The target is a Young's modulus of 378 GPa for LuB2 (P6/mmm), with a tolerance of 7 GPa. We vary the share of Lu replaced by Zr and calculate each setting with PET-OMAD-S in UPET 0.3.1. We can run the calculation at 0, 33.3, 66.7 and 100 %, and at no other setting.

The search begins at 0 %, with a result of 324 GPa.

Since the first run, at the very edge of the range, fell short of the target, the search could only move one way. The run at 33.3 % followed and returned 376 GPa. The result lies within the tolerance, which completes the search after two runs.